### How a crystal with a target minimum direct gap is picked out from crystals that contain sulfur

Among 9 crystals that contain sulfur, the one with a minimum direct gap of 1.5 eV is to be found, to within 0.1 eV. The candidates are calculated one at a time in CP2K with rev-vdW-DF2.

Earlier calculations have provided the formation energy of all candidates. They are collected in the following table.

```
candidate          formation energy (eV/atom)
Zn2Cd2SeS3 (P3m1)                      -0.753
W3Se2S4 (Cm)                           -0.851
GaGe2SbS5 (P3m1)                       -0.455
Pb8Se7S (Amm2)                         -0.594
NbReSe2S2 (Cm)                         -0.859
WMoSe2S2 (Pm)                          -0.807
HfPtSe2S2 (P-3m1)                      -0.941
HfPtSe2S2 (P2/m)                       -0.975
WMoS4 (P-3m1)                          -1.015
```

For crystals that contain sulfur, the formation energy and the minimum direct gap have mostly moved in opposite directions in earlier results: a higher formation energy went with a smaller minimum direct gap. The next candidate is chosen on this basis.

1. The first candidate is WMoSe2S2, for which a minimum direct gap of 1.3 eV is obtained.
2. The result lies below the target. For this reason NbReSe2S2 is taken next, as its formation energy is lower (-0.859 eV/atom). A value of 1.2 eV is obtained.
3. With NbReSe2S2, the search has moved away from the target, contrary to the rule of thumb. Formation energy is thus only a rough guide, and further candidates are tried. A lower formation energy should bring the value up, so HfPtSe2S2 (P2/m) is chosen, with -0.975 eV/atom. Its result is 0.7 eV.
4. The result for HfPtSe2S2 (P2/m) has moved away from the target, against the rule of thumb. So formation energy is not all that counts, and the search is continued. A lower formation energy should bring the value up, so WMoS4 is chosen, with -1.015 eV/atom. Its result is 1.5 eV.

With this crystal the target is reached, so no further candidates need to be calculated.